# The biaxial strain in the (001) plane that gives HfSiO4 (I4_1/amd) a chosen minimum direct gap

Calculations with PBEsol, run in VASP 6.6.1, were used to find the biaxial strain in the (001) plane that brings the minimum direct gap of HfSiO4 (I4_1/amd) to 5.88 eV, allowing a deviation of 0.01 eV. Calculations for this entry are available only at -1, -0.5, 0, +0.5 and +1 %.

A first calculation at 0 % returns 5.76 eV. This is too low, and since a single run does not show which way to go, a second one is made at +1 %, giving 5.64 eV.

A straight line through the last two runs reaches the target at about −1.00 %. The nearest available setting is −1 %, which gives 5.89 eV. The value is close enough to the target of 5.88 eV, which ends the search after three runs.